Calculations with PBEsol in GPAW 26.7.0 locate the shear strain between [0001] and [1-100] at which the minimum direct gap of SiC (P6_3mc) comes to 3.183 eV, accepting a deviation of 0.005 eV. We compute this quantity only at 0, +1.5, +3 and +4.5 %.

A first calculation at 0 % gives 3.235 eV.

The search starts at one end of the range, where the value turns out too high. The remaining settings all lie on one side, and the run with +3 % returns 3.182 eV.

This run satisfies the tolerance and completes the search.

An interpolation between the calculated points reaches 3.183 eV exactly at about +2.94 %.